This search addresses the biaxial strain in the (111) plane at which MgS (rock salt) attains a band gap of 3.80 eV (tolerance 0.01 eV), using GPAW 26.7.0 at the HSE06@PBE level. Structural relaxation was performed separately, using PBEsol, before the properties were computed. Only the settings 0, +0.75, +1.5 and +2.25 % were accessible to the calculations.

The search is started at 0 %, where 3.90 eV is obtained. The value from the first run at an extreme setting was found to be too high, which left settings on one side only. +1.5 % was taken next and gave 3.70 eV. Linear estimation based on the last two runs gives a setting of about +0.75 %. The run at +0.75 %, the closest available, results in 3.80 eV. The target of 3.80 eV is thus met within the tolerance, and no further runs were required.